The question here is at which pressure the mean nearest-neighbour distance of LuNi2B2C (I4/mmm) reaches 1.831 Å, within 0.001 Å. We'll answer it with MACE-MPA-0 calculations in MACE. We can only run it at 0, 2, 4 and 6 GPa, so those are the settings to pick from.

Our first run is at 2 GPa, and it comes out at 1.836 Å.

We know that pressure usually brings the atoms closer together. With the current value too high, the sensible next step is 4 GPa, and that gives 1.830 Å. That's within the tolerance of the target, so we can stop here.